Which biaxial strain in the (001) plane gives Al4AsP3 (I-42m) the wanted maximum zone-centre phonon frequency without LO shift

The goal is the biaxial strain in the (001) plane that brings the maximum zone-centre phonon frequency without LO shift of Al4AsP3 (I-42m) to 435 cm⁻¹, with a tolerance of 1 cm⁻¹. The runs use PBEsol in Quantum ESPRESSO. We can run calculations only at -1, -0.5, 0, +0.5 and +1 %.

The search begins at 0 %, with a result of 428 cm⁻¹. Too low, and with only one run the right direction is unclear, so we probe -1 %, which returns 435 cm⁻¹. The target of 435 cm⁻¹ is met within the tolerance, so no further run is needed.